Adjusting biaxial strain in the (010) plane in TiTaN2 (Imm2) until the Fermi velocity matches the target

I am searching for the biaxial strain in the (010) plane that brings the Fermi velocity of TiTaN2 (Imm2) to 2.32 ×10⁵ m/s, within 0.01 ×10⁵ m/s. Each run is a PBE calculation in VASP. The settings open to me are 0, +1, +2 and +3 %, and nothing else.

I started at 0 % and got 2.43 ×10⁵ m/s.
My starting point was already at the end of the range, and the result there was too high. That leaves only one direction to go, so the next run was +2 %, which gave 2.35 ×10⁵ m/s.
Drawing a straight line through the last two points puts the target near +2.8 %. At +3 %, the nearest available, the result is 2.33 ×10⁵ m/s.
That matches 2.32 ×10⁵ m/s within tolerance. Done.